Among 8 crystals that contain tantalum, we looked for a crystal whose maximum zone-centre phonon frequency without LO shift came to 215 cm⁻¹, to within 20 cm⁻¹, running PBE in CP2K for one candidate at a time.

The table below gave the mean atomic mass of each candidate, known before the search started.

| candidate | structure | mean atomic mass (u) |
|---|---|---|
| RbTaO3 | Amm2 | 62.9 |
| TaNbC2 | P4/mmm | 74.5 |
| TaV3C4 | Pm-3m | 47.7 |
| HfTaC2 | P-3m1 | 95.9 |
| Ta2ZnMo | Heusler | 130.8 |
| TaMo3 | Cu3Au type | 117.2 |
| TaGe | P6_3/mmc | 126.8 |
| Ta2NbN3 | P-6 | 82.8 |

Among crystals that contain tantalum, earlier results showed a higher mean atomic mass mostly going with a lower maximum zone-centre phonon frequency without LO shift, and that guided which candidate we picked.

We started with TaGe, which gave 290 cm⁻¹. To bring the value down, the next pick had a higher mean atomic mass. It was Ta2ZnMo, whose mean atomic mass was 130.8 u, and the result was 201 cm⁻¹. So this was the crystal we had been looking for.